At which pressure does the band gap of Sr2TiSnO6 (P4/mmm) come to 3.15 eV, within 0.01 eV? This is answered by LDA calculations carried out in GPAW. Only 0, 4, 8 and 16 GPa are supported as settings for new runs.

At 4 GPa, a value of 3.07 eV is obtained. This is too low, and the direction is not yet known, so a second run is made at 16 GPa. It gives 3.27 eV. A straight line through the last two runs reaches the target at about 8.8 GPa. The nearest available setting is 8 GPa, which gives 3.14 eV. The target of 3.15 eV is thus met within the tolerance, and the search is concluded after three runs.